Finding the pressure that gives SrCN2 (R-3m) a target density

For SrCN2 (R-3m) we ask which pressure gives a density of 3.318 g/cm³ within 0.020 g/cm³. The answer comes from a series of TPSS calculations carried out in VASP. The available settings are 0, 2, 4, 6 and 8 GPa, and no others can be used for a run.

At 0 GPa, the starting point, the result is 3.026 g/cm³. So far the result is too low. We know that pressure raises the density, and this tells us which side to move to. The next setting is 4 GPa, and it gives 3.221 g/cm³. A straight line through the last two runs reaches the target at about 6.0 GPa. The nearest setting available is 6 GPa, and it gives 3.306 g/cm³. Since this lies within the tolerance, we stop here.